The mean nearest-neighbour distance of SrPb3 (Cu3Au type) as a function of biaxial strain in the (111) plane

We searched for the biaxial strain in the (111) plane that brought the mean nearest-neighbour distance of SrPb3 (Cu3Au type) to 3.566 Å, to within 0.001 Å, using PBEsol calculations in CP2K 2026.2. Only a fixed set of settings was available for the simulations: 0, +1, +2 and +3 %.

Starting at 0 %, the calculation returned 3.574 Å. An extreme setting opened the search and produced a value above the target. The next step therefore went the only way left, to +2 %, where the result was 3.566 Å. That settled it. The result lay within the tolerance, and two runs had been enough.